## A search among crystals of space group P-4m2 that contain nitrogen for a given maximum zone-centre phonon frequency without LO shift

We calculate the maximum zone-centre phonon frequency without LO shift of 12 crystals of space group P-4m2 that contain nitrogen one after the other with PET-OMAD-S in UPET, until a value lies within 20 cm⁻¹ of 911 cm⁻¹.

The table below lists the volume per atom of every candidate, taken from earlier calculations.

| candidate | volume per atom (Å³) |
|---|---|
| B2SbN | 11.66 |
| AlBN2 | 8.07 |
| TiAlN2 | 11.25 |
| ScAlN2 | 12.27 |
| In2SbN | 23.62 |
| YAl2Ga3N6 | 12.01 |
| GaInN2 | 13.35 |
| B2PN | 8.66 |
| AlGa2AsN4 | 12.06 |
| RbTiCuN2 | 16.27 |
| Al2PN | 14.78 |
| Ga4P3N | 17.58 |

Earlier results for crystals of space group P-4m2 that contain nitrogen show that those with a larger volume per atom mostly have a lower maximum zone-centre phonon frequency without LO shift. This guides the choice of candidates.

Candidate 1, YAl2Ga3N6, yields 743 cm⁻¹. The result falls short of the target. Moving to a smaller volume per atom, we take B2PN (8.66 Å³), which gives 910 cm⁻¹. This crystal meets the target of 911 cm⁻¹, and the search stops here.